Here is the search for a minimum direct gap of 1.64 eV, within 0.03 eV, among 8 sheets that contain selenium. Each candidate was calculated in turn with TPSS in VASP. Here is the mean nearest-neighbour distance for each candidate, taken from earlier calculations:

\begin{tabular}{lr}
\hline
candidate & mean nearest-neighbour distance (Å) \\
\hline
MoSeS & 2.46 \\
Sb2Se3 & 2.85 \\
MoTeSe & 2.61 \\
Ge2Bi2Se5 & 2.85 \\
GaInSe2 & 2.58 \\
WSeS & 2.46 \\
BiSbSe3 & 2.88 \\
WTeSe & 2.61 \\
\hline
\end{tabular}

The guide here was a trend from earlier results for sheets that contain selenium, in which a larger mean nearest-neighbour distance mostly comes with a smaller minimum direct gap. MoTeSe came first and gave 1.36 eV. Since the result was too low, I moved to a crystal with a smaller mean nearest-neighbour distance, MoSeS (2.46 Å), and got 1.64 eV. That matches the target of 1.64 eV, so the search among the crystals ended here after two runs.